Locating the pressure at which Sr2HfTiO6 (P4/mmm) attains a target lattice parameter a

This study identifies, by calculation, the pressure required for the lattice parameter a of Sr2HfTiO6 (P4/mmm) to equal 3.9490 Å within 0.0030 Å. All runs use PET-OMAD-S as implemented in UPET 0.3.1. The search is restricted to the discrete settings 0, 3, 6 and 9 GPa.

The search begins at 0 GPa, where the value is 4.0135 Å. The present value is too high. Because pressure usually shortens the lattice parameters, the appropriate next setting is 3 GPa, and this yields 3.9908 Å. A linear estimate from the two latest runs gives approximately 8.5 GPa. Running at the nearest available setting, 9 GPa, yields 3.9503 Å. As this matches 3.9490 Å within the tolerance, the procedure is complete after three runs.